Using PBEsol in VASP 6.6.1, I search for the pressure at which the change in volume per atom of ZrAg (P4/nmm) equals −6.3 %, within 0.3 %. For this question, I am limited to 3, 6, 9 and 12 GPa.

At 12 GPa the calculation gives −7.9 %. At the extreme setting I started from, the result was too low. With just one direction left open, 6 GPa is next, and it gives −4.4 %. If I draw a straight line through the last two results, it meets the target near 9.3 GPa. I run the closest available setting, 9 GPa, and obtain −6.2 %. That is close enough to the target of −6.3 %, and I stop after three runs.

The table below lists all the runs I have just described, in the order in which I made them.

| pressure (GPa) | change in volume (%) |
|---|---|
| 12 | −7.9 |
| 6 | −4.4 |
| 9 | −6.2 |